# Crystals that contain titanium screened for Fermi velocity

Which of 9 crystals that contain titanium has a Fermi velocity of 4.19 ×10⁵ m/s, within 0.10 ×10⁵ m/s? The Fermi velocity is calculated with optB86b-vdW in VASP, one candidate at a time. The table below lists the mean nearest-neighbour distance of every candidate, taken from earlier calculations.

| candidate | structure | mean nearest-neighbour distance (Å) |
|---|---|---|
| TiAl | P4/nmm | 2.8165 |
| TiCrN2 | P4/mmm | 2.0807 |
| TiWN2 | P4/mmm | 2.1413 |
| ZrTiC2 | P2/m | 2.1914 |
| TiNb | Cmmm | 2.8137 |
| TiSi | Cmmm | 2.6340 |
| TiGe2 | I4/mmm | 2.7484 |
| TiNbN2 | P4/mmm | 2.1547 |
| Ti2Ni | antifluorite | 2.5110 |

The search draws on a trend seen earlier for crystals that contain titanium: a larger mean nearest-neighbour distance mostly comes with a lower Fermi velocity. The search begins with TiAl, which gives 2.97 ×10⁵ m/s. Below target, so the search moves to TiSi, with a smaller mean nearest-neighbour distance (2.6340 Å), and obtains 4.30 ×10⁵ m/s. Too high. Next is TiGe2, whose mean nearest-neighbour distance is larger at 2.7484 Å. Result: 4.22 ×10⁵ m/s. This is the crystal the search was looking for.